Goal: find, among 10 crystals that contain phosphorus, a crystal whose Fermi velocity is within 0.200 ×10⁵ m/s of 6.370 ×10⁵ m/s. The Fermi velocity of each candidate is calculated separately with PBE in ABINIT 10.8.3. The table below lists the mean nearest-neighbour distance of every candidate, taken from earlier calculations.

```
candidate  structure  mean nearest-neighbour distance (Å)
NbP          WC type                               2.5473
InP        rock salt                               2.7706
AlP        rock salt                               2.5352
AlP          WC type                               2.5660
MgSiP2          P3m1                               2.2894
MoP          WC type                               2.4626
NbVP2           Imm2                               2.4484
CaZrP2          R-3m                               2.7235
InAgPCl        P-6m2                               2.6959
Nb2PC           P3m1                               2.1686
```

Within crystals that contain phosphorus, earlier results link a larger mean nearest-neighbour distance to a higher Fermi velocity in most cases. Candidates are chosen with this in mind. The search begins with Nb2PC, which gives 3.668 ×10⁵ m/s. Since the value is below the target, the next candidate has a larger mean nearest-neighbour distance: MgSiP2 at 2.2894 Å, giving 2.466 ×10⁵ m/s. For MgSiP2, the rule of thumb fails: the result moved away from the target. The mean nearest-neighbour distance alone does not settle the matter, so the search goes on. To bring the value up, AlP (WC type) is chosen for its larger mean nearest-neighbour distance of 2.5660 Å. It yields 11.421 ×10⁵ m/s. The last two results, on a straight line, place the target near a mean nearest-neighbour distance of 2.4100 Å. We take NbVP2, the closest of the rest at 2.4484 Å, and obtain 2.459 ×10⁵ m/s. A linear estimate from the last two results points to a mean nearest-neighbour distance near 2.4997 Å. The closest remaining candidate is AlP (rock salt), at 2.5352 Å, with 6.486 ×10⁵ m/s. With this result the crystal in question is found, after five runs.